### Dependence of the maximum zone-centre phonon frequency without LO shift of HfSe2 (CdI2 type) on biaxial strain in the (0001) plane

At which biaxial strain in the (0001) plane does HfSe2 (CdI2 type) attain a maximum zone-centre phonon frequency without LO shift of 231.1 cm⁻¹, to within 0.6 cm⁻¹? This was determined from PBE+D3(BJ) calculations performed with VASP 6.6.1. Calculations are available only at the following settings: -3, -2, -1 and 0 %.

The search started at 0 % with a result of 219.1 cm⁻¹. The first run used the extreme setting and returned a value that was too low. This left settings on a single side of it, of which -1 % was tried next. The result was 224.0 cm⁻¹. The straight line through the last two points meets the target at roughly -2.4 %. We therefore ran -2 %, the nearest available setting, and obtained 228.3 cm⁻¹. A straight line through the last two runs reaches the target at about -2.7 %. The nearest available setting, -3 %, gives 231.2 cm⁻¹. The search concludes at -3 %, whose value of 231.2 cm⁻¹ meets the target.